# Strain along [100] under uniaxial stress and the uniaxial stress of CaRuO3 (Pnma): locating a target value

We want the uniaxial stress of CaRuO3 (Pnma) to be 2.8 GPa, within 0.3 GPa. The question is which strain along [100] under uniaxial stress gives this. Calculations with PBEsol in the unnamed plane-wave code answer it. A calculation is possible at -1.6, -0.8, +0.8 and +1.6 %, but at no other setting.

Start with -0.8 %. The calculation returns -1.3 GPa. The value so far is too low. We know that more stretching needs more tensile stress. So the next setting is +0.8 %, on the side this points to. It gives 1.3 GPa. Draw a straight line through the last two results. It meets the target near +1.72 %. We run at +1.6 %, the closest setting. The result is 2.7 GPa. This is within the tolerance, so the search ends.